At what share of O replaced by Se is the lattice parameter a of Cu2O (Pn-3m) 4.80 Å, to within 0.05 Å? We find out with vdW-DF3-opt1 calculations in Quantum ESPRESSO 7.5. Runs are possible only at 0, 25, 50, 75 and 100 %.

A run at 50 % opens the search with 4.68 Å. The value is too low. To learn which way it moves, we run at 75 % as well and obtain 4.94 Å. The target, 4.80 Å, falls between two neighbouring settings, 50 % and 75 %. Neither result lies within the tolerance, so no setting fits. 50 % comes nearest with 4.68 Å. By linear interpolation, the target corresponds to about 62 %.